At which pressure does the minimum direct gap of Cs4TiGeCl12 (R-3m) reach 2.20 eV, within 0.01 eV? Calculations with PBE in SIESTA should answer this. The choice is limited to 0, 2, 4 and 8 GPa. Settings in between can't be run.

The first run, at 4 GPa, gives 2.12 eV. The value is below the target. To see which way the setting acts, we try 8 GPa and get 2.04 eV.

A linear estimate from the last two points puts the target near 0.0 GPa. We run the closest available setting, 0 GPa, and get 2.24 eV. Going by a straight line through the last two results, the target should be near 1.6 GPa. At 2 GPa, the nearest setting, we get 2.18 eV. No setting meets the target. 0 GPa and 2 GPa are neighbours, and 2.20 eV lies between their results, but neither is within the tolerance. The closest is 2 GPa, at 2.18 eV. A straight line between the two reaches 2.20 eV at about 1.3 GPa.